The target is a volume per atom of 14.35 Å³ for Ta2O5 (Cmmm), with a tolerance of 0.04 Å³, and the setting to be varied is the biaxial strain in the (100) plane. The calculations are done with PBE in VASP. Runs can be carried out only at -2, -1, 0, +1 and +2 %, so the answer has to be found among these settings.

At 0 %, the first run gives a value of 14.15 Å³. So far the value is too low. Since stretching a crystal usually gives it more volume, the next setting should lie on the side that corrects this, and +2 % was chosen. It gave 14.52 Å³. A straight line through the last two results reaches the target at about +1.1 %. The nearest available setting is +1 %, which gives 14.33 Å³. This is close enough to the target to end the search, which took three runs in total.